So here's the problem: for Cs2PdCl4 (P4/mmm), what share of Cs replaced by K gives a mean nearest-neighbour distance of 2.64 Å, to within 0.01 Å? We'll work it out with PBEsol calculations in VASP. Runs exist for 0, 25, 50, 75 and 100 %. Those are the only settings we can pick from.

So first we try 75 %. That gives 2.57 Å. That's under the target, and a single run doesn't show the direction. So we try 100 %, and that gives 2.56 Å. Wrong direction. So we switch to the other side and try 50 %, which gives 2.58 Å. The last step helped but didn't get us there, so we push on to 0 %, which gives 2.64 Å. This result is within the tolerance, which ends the search.